Selecting from crystals of four elements by maximum zone-centre phonon frequency without LO shift

The aim is to find which of 12 crystals of four elements has a maximum zone-centre phonon frequency without LO shift of 398.4 cm⁻¹, to within 30.0 cm⁻¹. The maximum zone-centre phonon frequency without LO shift is calculated for one candidate at a time with PET-MAD-S 1.6 in UPET. Previously calculated values of the volume per atom are as follows for each candidate.

```
candidate,structure,volume per atom (Å³)
Al2GaIn2P5,R3m,22.5
Ca2WMoO8,I-4,13.0
Ti2IrMoSi4,Pm,14.3
MgZn3HgSe5,R3m,24.8
Cu2Ag3AuSn2,Pm,17.5
AlAuMo2O8,P2,11.2
MgHg2AsP,P3m1,22.0
Al3In2As3P2,Imm2,24.0
Hf2V2CN3,C2/m,10.4
Ga8Sb3As2P3,P3m1,24.0
YAl2InN4,I-4,13.3
BaTiAg2Se4,I222,27.2
```

Earlier results for crystals of four elements show that those with a larger volume per atom mostly have a lower maximum zone-centre phonon frequency without LO shift, which guides the choice of candidate. The search starts with Al2GaIn2P5, which gives 453.4 cm⁻¹. The result exceeds the target, so a crystal with a larger volume per atom is needed. Al3In2As3P2, with 24.0 Å³, gives 417.7 cm⁻¹. That matches the target of 398.4 cm⁻¹, and the search stops after two runs.